The target is a uniaxial stress of −0.91 GPa for Ga4In2SbAs5 (P3m1), with a tolerance of 0.20 GPa. The strain along [11-20] under uniaxial stress is varied between runs, each calculated with PBEsol in GPAW 26.7.0. At settings other than -2, -1, +1 and +2 %, no runs could be done.

Starting at −2 %, one obtains −1.75 GPa.
The current result is too low, and more stretching needs more tensile stress. This fixes the side on which the next setting is chosen. At +1 % the calculation gives 0.84 GPa.
By a linear estimate based on the last two runs, the target lies at about −1.0 %. The next run is therefore at −1 %, with the result −0.88 GPa.
With this value the tolerance is met, and the search is complete.